Which of 15 films that contain carbon has a surface energy of 2.783 J/m², within 0.100 J/m²? To find out, the surface energy is calculated with SevenNet-0 in SevenNet 0.13.0 for one candidate at a time. Earlier calculations provide the mean nearest-neighbour distance of every candidate. These values are collected in the following table.

| candidate | crystal structure | film | mean nearest-neighbour distance (Å) |
|---|---|---|---|
| Hf4CN(100) | Cmmm | 15.2 Å | 2.234 |
| LaNi2B2C(100) | I4/mmm | 7.6 Å | 1.838 |
| Si3SnC2(11-20) | P3m1 | 5.3 Å | 1.957 |
| ZrSiC2(11-20) | R3m | 4.9 Å | 1.908 |
| MgCd2C3N6(010) | C2/m | 5.2 Å | 1.474 |
| Ti4CO(110) | I4_1md | 9.9 Å | 2.074 |
| ZrC(001) | rock salt | 11.7 Å | 2.301 |
| SiSnC(11-20) | P3m1 | 3.6 Å | 2.065 |
| VC(001) | rock salt | 16.5 Å | 2.027 |
| ZrHfCN(010) | P2_1/m | 4.9 Å | 2.226 |
| Ti6CN5(100) | C2/m | 13.6 Å | 2.066 |
| Nb2CrCN2(010) | Imm2 | 8.6 Å | 2.020 |
| TaNbC(11-20) | P3m1 | 4.7 Å | 2.114 |
| Hf3C2N(010) | Immm | 4.6 Å | 2.183 |
| ZrHf2CN2(010) | Imm2 | 9.1 Å | 2.219 |

To guide the choice, we rely on earlier results for films that contain carbon: in these, a larger mean nearest-neighbour distance is mostly found together with a higher surface energy.

Starting with LaNi2B2C(100), we obtain a surface energy of 1.234 J/m².

Too low. Following the rule of thumb, we move to a larger mean nearest-neighbour distance and calculate ZrHfCN(010) (2.226 Å), which gives 2.808 J/m².

This is close enough to the target of 2.783 J/m², so this is the crystal we set out to find.